Finding the thickness of a film with (10-10) faces that gives HgTe (wurtzite) a chosen mean nearest-neighbour distance

At which thickness of a film with (10-10) faces does the mean nearest-neighbour distance of HgTe (wurtzite) reach 2.7724 Å, to within 0.0020 Å? We answer this with PET-MAD-S 1.6 calculations in UPET. Only the settings 4, 8, 12 and 16 Å are available for runs.

Starting at 12 Å, we get 2.7950 Å. This is too high, and one run does not tell us which way to go. A second run at 4 Å gives 2.7580 Å. With the target between the results at 4 Å and 12 Å, we choose 8 Å next and obtain 2.7730 Å. That is close enough to the target of 2.7724 Å, and the search stops.